## A target volume per atom among crystals that contain aluminium

Among 15 crystals that contain aluminium, we look for one with a volume per atom of 26.822 Å³, to within 0.800 Å³. Each candidate is calculated in turn, with PET-OMat-S in UPET 0.3.1.

The table below gives the mean atomic mass of each candidate, which is known beforehand.

```
candidate,structure,mean atomic mass (u)
TiAlMo,P3m1,57
Al2TeS,P4/mmm,53
Sr3AlN3,P6_3/m,47
InAlSb2,P-4m2,96
GaAlN2,R-3m,31
Al6Ag2AsP3Te4,Fmm2,66
Al2FeF9,P-3m1,23
VAl3O6,R3,23
Sc3AlN4,C2/m,27
AlIn7As8,P-42m,89
Sc4AlInN6,Pm,34
AlGa3Sb2As2,P1,79
Al2CoCu,P-6m2,44
AlIr,R-3m,110
TaAl5,R32,53
```

Earlier results give a guide for crystals that contain aluminium: when the mean atomic mass is higher, the volume per atom is mostly larger as well.

First up is VAl3O6, with a volume per atom of 9.254 Å³. Below the target, so we choose AlIn7As8, whose mean atomic mass of 89 u is higher, and obtain 28.803 Å³. Drawing a straight line through the two latest results, we expect the target near a mean atomic mass of 82 u. We take AlGa3Sb2As2 (79 u) and get 26.892 Å³. That is within the tolerance, so the search is over.